## Selection of a crystal by volume per atom among crystals that contain lanthanum

Which of 12 crystals that contain lanthanum has a volume per atom of 16.20 Å³ within 0.40 Å³? Candidates are calculated one after the other with LDA in VASP. The mean atomic mass of each candidate is already known and is listed below.

| candidate | structure | mean atomic mass (u) |
|---|---|---|
| LaRu2 | cubic Laves | 114 |
| La3Zn | Cu3Au type | 121 |
| LaMg | CsCl type | 82 |
| LaN | P4/nmm | 76 |
| LaRuPO | P4/nmm | 72 |
| La3SnC | Pm-3m | 109 |
| NaLaS2 | R-3m | 57 |
| LaS | CsCl type | 85 |
| LaF3 | Pmmn | 49 |
| La2AgAuSb4 | Pccm | 134 |
| LaN | zinc blende | 76 |
| LaNi2Ge2 | I4/mmm | 80 |

Earlier results for crystals that contain lanthanum show that those with a higher mean atomic mass mostly have a larger volume per atom. This guides the choice of candidates.

The first candidate is La3Zn. Its volume per atom comes out as 27.35 Å³. The result exceeds the target. The next candidate has a lower mean atomic mass: LaRuPO (72 u), which gives 16.52 Å³. The result matches the target, which identifies this crystal as the one sought and ends the search.